# Finding the biaxial strain in the (10-10) plane that gives Ga2TeS (R-3m) a target Fermi velocity

We search for the biaxial strain in the (10-10) plane that sets the Fermi velocity of Ga2TeS (R-3m) to 8.25 ×10⁵ m/s within 0.03 ×10⁵ m/s. Each run uses r2SCAN in VASP 6.6.1. Calculations are available only at -1, -0.5, 0, +0.5 and +1 %.

At 0 %, the first calculation yields 8.40 ×10⁵ m/s. The result lies above the target. A second run at -0.5 % is needed to find the direction. It yields 8.43 ×10⁵ m/s. The change moved away from the target. The next run is on the opposite side, at +0.5 %. This yields 8.34 ×10⁵ m/s. The last two runs define a straight line. This line meets the target at about +1.50 %. We use +1 %, the nearest available setting, and obtain 8.26 ×10⁵ m/s. The search is complete after four runs, as this result lies within the tolerance.